**A target effective electron mass among crystals of space group P3m1**

The search looks among 9 crystals of space group P3m1 for one with an effective electron mass of 0.311 mₑ, within 0.010 mₑ. Each candidate is calculated in turn with PBE+D3(BJ) in GPAW. Before the calculations, all structures were relaxed with PBE.

The following table shows the minimum direct gap for each candidate, taken from earlier calculations.

| candidate | minimum direct gap (eV) |
|---|---|
| AlIn5P6 | 0.766 |
| Cd3HgS4 | 0.562 |
| Be3HgS4 | 1.065 |
| Al2InAsP2 | 0.938 |
| MgZnCdS3 | 1.689 |
| MgZnCdSe3 | 1.044 |
| Zn2CdHgS4 | 0.707 |
| Zn4Te3Se | 0.600 |
| MgZnCdTe3 | 0.976 |

Earlier results for crystals of space group P3m1 suggest a rule. A larger minimum direct gap mostly comes with a larger effective electron mass. Candidates were chosen with this in mind. First, Zn4Te3Se is tried. It gives an effective electron mass of 0.088 mₑ. This lies below the target. A larger minimum direct gap is needed. Be3HgS4 has 1.065 eV and gives 0.349 mₑ. From the last two results, a linear estimate gives a minimum direct gap of about 0.997 eV. The next candidate is MgZnCdTe3, with 0.976 eV. It gives 0.099 mₑ. A linear estimate from the last two results gives a minimum direct gap of about 1.051 eV. The closest remaining crystal is MgZnCdSe3, at 1.044 eV. Its result is 0.111 mₑ. Of the values computed in four runs, the one for Be3HgS4 (0.349 mₑ) came closest. By those results and the search rule, the wanted crystal should have a minimum direct gap between 1.044 eV and 1.065 eV. No untried candidate falls there, so the search ends without a result.